### Finding the strain along [010] under uniaxial stress that gives Ta2AsP (Imm2) a target mean nearest-neighbour distance

We want to find the strain along [010] under uniaxial stress at which Ta2AsP (Imm2) has a mean nearest-neighbour distance of 2.5490 Å, to within 0.0008 Å, using MACE-MPA-0 in MACE. Because runs can only be done at 0, +1.5, +3 and +4.5 %, the question has to be settled at one of these settings.

A first run at 0 % comes out at 2.5438 Å.

Our current value is too low. Physics points the way here: stretching a crystal usually moves its atoms apart. Following that, we moved to +1.5 % and obtained 2.5473 Å.

The direction is right but the step was too small. Going further to +3 % gives 2.5511 Å.

We have to stop here without a match. The settings +1.5 % and +3 % sit next to each other, and their results bracket the target of 2.5490 Å, but both miss it by more than the tolerance allows. The better one is +1.5 %, at 2.5473 Å, and a straight line between them crosses the target near +2.2 %.